## Finding the biaxial strain in the (11-20) plane that gives InCuO2 (R-3m) its target band gap

Goal: find the biaxial strain in the (11-20) plane at which the band gap of InCuO2 (R-3m) reaches 0.29 eV, within 0.01 eV. We run PBEsol calculations in VASP. The setup allows runs at -1.6, -0.8, 0, +0.8 and +1.6 % and at no other settings.

At -0.8 % the calculation returns 0.42 eV. Too high so far, and the direction is unclear from a single run. We add a run at 0 %: 0.36 eV. Drawing a straight line through the last two points puts the target near +0.93 %. At +0.8 %, the nearest option, we obtain 0.29 eV. The result falls within the tolerance, and the search ends.